Screening crystals of space group Pm for a target mean nearest-neighbour distance

Among 11 crystals of space group Pm, the task is to find a crystal whose mean nearest-neighbour distance is 2.0575 Å to within 0.0300 Å. The mean nearest-neighbour distance is calculated with PBEsol, in VASP, candidate by candidate. Each candidate's mean atomic mass is known in advance:

| candidate | mean atomic mass (u) |
|---|---|
| Co3PdGe4 | 72 |
| ZrTi2GeO8 | 32 |
| ZrVW2Si4 | 78 |
| TiSiGeN4 | 29 |
| MgSc2Ga2CdO8 | 35 |
| Mg4CdPdAs4 | 62 |
| Fe2Ni4PdPt | 81 |
| Si6GeSn | 45 |
| Ni3PdSi4 | 49 |
| CoPdSi | 64 |
| Pd3Pt5Si8 | 95 |

For crystals of space group Pm, earlier data link a higher mean atomic mass to a larger mean nearest-neighbour distance in most cases, and this steers the selection. First comes Fe2Ni4PdPt. Its mean nearest-neighbour distance is 2.4994 Å. Above target. Next is Si6GeSn, whose mean atomic mass is lower, at 45 u. It returns 2.3832 Å. The last result is too high, so a crystal with a lower mean atomic mass comes next: TiSiGeN4, at 29 u. It gives 1.7978 Å. The straight line through the two latest results meets the target at a mean atomic mass near 36 u. The next candidate, MgSc2Ga2CdO8 (35 u), returns 1.9861 Å. Search closed without a match. On the results so far and the rule guiding the search, the wanted crystal should have a mean atomic mass between 35 u and 45 u, but none of the untried candidates falls within that range. The nearest result was that of MgSc2Ga2CdO8, at 1.9861 Å.